Finding the biaxial strain in the (001) plane that gives Ga3AlN4 (Cm) a chosen volume per atom

Suppose we want the volume per atom of Ga3AlN4 (Cm) to be 11.38 Å³, within 0.02 Å³. At which biaxial strain in the (001) plane does this happen? We find out through calculations with PET-OMat-S+D3(BJ), run in UPET 0.3.1. Only 0, +1, +2 and +3 % are available as settings for the runs, and any answer must be chosen from among them.

We begin with a first run at +2 %, which gives 11.51 Å³. Because the current value is too high, we need to push it the other way. Here a basic physical fact helps: stretching a crystal usually gives it more volume. Following it, we choose 0 % and obtain 11.23 Å³.

If we draw a straight line through the two most recent results, it meets the target near +1.1 %. We therefore run at +1 %, the closest available setting, and get 11.37 Å³. This is close enough to 11.38 Å³ to count as a match, so no further runs are needed. In total we made three runs.

All the runs from this walk-through are gathered in the next table, listed from first to last.

```
strain (%)  volume per atom (Å³)
2                          11.51
0                          11.23
1                          11.37
```